Target: a shear modulus of 59 GPa, within 3 GPa. The candidates are 14 crystals of 5 elements. We run SevenNet-l3i5+D3(BJ) calculations in SevenNet, one crystal after another. The table below shows the formation energy for each candidate. These values come from earlier calculations.

| candidate | structure | formation energy (eV/atom) |
|---|---|---|
| Mg3ZnSi2Sn2O12 | P1 | −2.29 |
| La4Lu2ScAlO12 | Cm | −3.47 |
| Zn2AlAgS2O2 | Fmm2 | −1.17 |
| Mg3Ti2ZnSi2O12 | P1 | −2.74 |
| Na2InH4O4F | P4/nmm | −1.50 |
| Ba2Sr3Ta2Nb2O15 | P3m1 | −3.01 |
| Al4In4Sb4As3P | R3m | −0.17 |
| Li2C2SN2O | Pm | −0.73 |
| AlGa2InSbAs3 | Cm | −0.22 |
| Zn2Cd2TeSe2S | R3m | −0.55 |
| ZrHfSiGeO8 | Pm | −2.74 |
| BaSrTiSnO6 | I-4 | −2.77 |
| HfTiSi2N4O2 | P1 | −1.83 |
| RbHf2AlS4O2 | Cmmm | −1.86 |

The choice is guided by earlier results for crystals of 5 elements. They show that a higher formation energy mostly comes with a lower shear modulus. The first candidate is BaSrTiSnO6. Its shear modulus comes out as 84 GPa. The result is above the target. The next candidate should have a higher formation energy. We take HfTiSi2N4O2, whose formation energy is −1.83 eV/atom, and get 59 GPa. The result is close enough to the target. So this crystal is the one we wanted.